### Matching a required effective electron mass within a set of crystals that contain tin

The search is for a crystal among 11 crystals that contain tin whose effective electron mass is 0.408 mₑ within 0.020 mₑ. Calculations with SCAN in VASP 6.6.1 are done for one candidate at a time. The crystal structures had been relaxed beforehand with PBE, a different method from the one used here. Earlier calculations provide band gap for all candidates, as summarised below.

```
candidate	structure	band gap (eV)
Li2ZnSnS4	I-42m	2.11
Li2ZnSnS4	Pmn2_1	2.20
Si4GeSnO12	C2	4.19
ZnSnO3	R32	1.48
CaSnBi2O6	R-3	3.01
SnSiO4	I-4	3.66
ZnSnN2	Pna2_1	0.33
GeSnO2	Imma	1.01
SiGeSn2O8	Cmm2	1.72
BaCaSn2O6	P4mm	1.24
Hf2GeSnO8	Immm	2.36
```

Earlier results for crystals that contain tin indicate that those with a larger band gap mostly have a larger effective electron mass, and the choice was guided by this.

The first candidate is SnSiO4, for which an effective electron mass of 0.599 mₑ is obtained.

As the result is above the target, Hf2GeSnO8 was chosen next for its smaller band gap (2.36 eV). This gives 0.335 mₑ.

The linear estimate based on the last two points gives a band gap of about 2.72 eV. Among the candidates not yet calculated, CaSnBi2O6 is closest at 3.01 eV. It gives 0.556 mₑ.

The search is concluded without a match. Based on the results so far and the selection rule used, the sought crystal should have a band gap between 2.36 eV and 3.01 eV, but none of the untried candidates falls in that range. The closest result, 0.335 mₑ, was obtained for Hf2GeSnO8.